Which crystal, of 11 crystals of two elements, reaches a volume per atom of 25.66 Å³, within 0.40 Å³? Candidates are calculated singly with PBEsol+D4 in the unnamed plane-wave code.

Known mean atomic mass of the candidates:

| candidate | mean atomic mass (u) |
|---|---|
| AlAs (zinc blende) | 51 |
| Na3Sb (P6_3/mmc) | 48 |
| Na3As (P6_3/mmc) | 36 |
| MgSe (zinc blende) | 52 |
| Na3Bi (P6_3/mmc) | 69 |
| MgSe (wurtzite) | 52 |
| MgSe (rock salt) | 52 |
| MgSe (NiAs type) | 52 |
| AlSb (wurtzite) | 74 |
| CaO (rock salt) | 28 |
| SrC2 (I4/mmm) | 37 |

In earlier results for crystals of two elements, mean atomic mass and volume per atom mostly rise together. A candidate with a higher mean atomic mass is therefore expected to have a larger volume per atom.

AlSb comes first. Its volume per atom is 28.61 Å³. Above the target. Na3Bi has a lower mean atomic mass, 69 u, and gives 30.12 Å³. Na3Bi goes against the rule of thumb: its result lies further from the target. The mean atomic mass alone does not decide. The search goes on. Since the value is too high, MgSe (wurtzite) is tried next for its lower mean atomic mass of 52 u. It gives 25.72 Å³. The result lies within the tolerance, so this is the crystal being sought.